Calculations with r2SCAN in GPAW 26.7.0, one candidate at a time, should find which of 9 crystals with the antifluorite structure has an effective electron mass of 0.25 mₑ within 0.01 mₑ. For each candidate, the band gap is already known from earlier calculations:

| candidate | band gap (eV) |
|---|---|
| Na2Te | 2.66 |
| K2S | 2.79 |
| Li2Te | 2.94 |
| Rb2Te | 2.29 |
| Rb2S | 2.37 |
| Li2S | 3.88 |
| Li2Se | 3.48 |
| Mg2Si | 0.45 |
| K2Te | 2.60 |

Earlier results for crystals with the antifluorite structure guide the search. In these crystals, the effective electron mass is mostly larger when the band gap is larger.

Starting with Li2S, we find an effective electron mass of 0.40 mₑ.

The result lies above the target. We therefore turn to Rb2Te, whose band gap of 2.29 eV is smaller, and obtain 0.32 mₑ.

Too high, so we pick a crystal with a smaller band gap, namely Mg2Si at 0.45 eV. It yields 0.25 mₑ.

So the search ends here, with the crystal it looks for.